Which strain along [100] under uniaxial stress gives BaSrZr2O6 (Pmm2) a volume per atom of 14.33 Å³, within 0.01 Å³? Each run is a PBEsol calculation in VASP. Only the settings -3, -2, -1 and 0 % are open for runs.

Initial setting 0 % gives 14.40 Å³. Current value: too high. It is known that stretching a crystal usually gives it more volume. This points to -2 % as the next setting, and it gives 14.26 Å³. The last two points put the target near -1.0 % on a straight line. Run at -1 %, the nearest available, gives 14.33 Å³. This meets the target within the tolerance, and no further runs are needed.